We determine the biaxial strain in the (100) plane at which the band gap of MoSeS (C2/m) reaches 0.768 eV to within 0.007 eV, using LDA calculations in CP2K 2026.2. Runs are available exclusively at -2, -1, 0, +1 and +2 %, and no intermediate settings were examined.

A first run is performed at 0 % and gives 0.728 eV.

This falls short of the target, and a single run does not indicate the direction of change, so a second run is performed at -2 %, giving 0.807 eV.

The last two runs, joined by a straight line, indicate a setting of about -1.0 %. The nearest available choice is -1 %, returning 0.765 eV.

The target is reproduced within the tolerance, and the search terminates at this point.